## Search among films with (11-20) faces for a target ionisation energy

Calculations with LDA in PySCF were made, one candidate at a time, to find which of 8 films with (11-20) faces had an ionisation energy of 5.288 eV within 0.030 eV. The structures used here came from an earlier relaxation with r2SCAN.

Each candidate's band gap, known from previous calculations, is shown in the table below.

| candidate | crystal structure | film | band gap (eV) |
|---|---|---|---|
| KInS2(11-20) | R-3m | 7.8 Å | 2.2 |
| Ba2TlPCl2(11-20) | P-6m2 | 8.9 Å | 0.4 |
| InBiTe2(11-20) | R-3m | 9.0 Å | 0.3 |
| In4CdSb4S(11-20) | R3m | 6.8 Å | 0.5 |
| GeTe(11-20) | R3m | 4.2 Å | 0.6 |
| KBiS2(11-20) | R-3m | 8.2 Å | 1.9 |
| PdTeSe(11-20) | P3m1 | 3.9 Å | 0.5 |
| Cd2TeSe(11-20) | P3m1 | 8.9 Å | 1.4 |

The choice was guided by earlier results for films with (11-20) faces, in which a larger band gap mostly went with a higher ionisation energy.

The first candidate was Ba2TlPCl2(11-20), with an ionisation energy of 3.109 eV.

The result was too low. Next came KInS2(11-20), with a larger band gap of 2.2 eV, which gave 5.274 eV.

Its result matched 5.288 eV within the tolerance, which made it the crystal looked for.